Dependence of the minimum direct gap of Ca2ZrTiO6 (P4/mmm) on pressure

For Ca2ZrTiO6 (P4/mmm), the pressure is sought that gives a minimum direct gap of 4.069 eV, with a tolerance of 0.006 eV. All runs use HSE06 in VASP 6.6.1. No relaxation was performed at this stage. The structures had already been relaxed with r2SCAN. The available settings are limited to 0, 2, 4 and 8 GPa, and each run uses one of these.

The first run is made at 0 GPa and gives 4.019 eV. Since the result at the extreme setting was already too low, the search continues on the one remaining side with 4 GPa, which gives 4.080 eV. With the target lying between the results at 0 GPa and 4 GPa, a run at 2 GPa follows, returning 4.051 eV. The search ends without a match. Settings 2 GPa and 4 GPa are adjacent, and their results bracket the target of 4.069 eV, yet both fall outside the tolerance. The closest is 4 GPa, giving 4.080 eV. Linear interpolation between them places the target at about 3.2 GPa.